At what biaxial strain in the (0001) plane does the volume per atom of Mg3Hg2SeS4 (R3m) reach 25.56 Å³, within 0.06 Å³? We answer this with SevenNet-0 calculations in SevenNet 0.13.0. We can carry out calculations at -2, -1, 0, +1 and +2 %, and at no other settings.

The first run, at −2 %, gives 24.71 Å³. Stretching a crystal usually gives it more volume, as is well established. With the value too low, the search moves to 0 % and obtains 25.29 Å³. Linearly, the target should lie near +0.9 %. The closest setting available is +1 %, and it gives 25.57 Å³. That falls within the tolerance, which ends the search after three runs.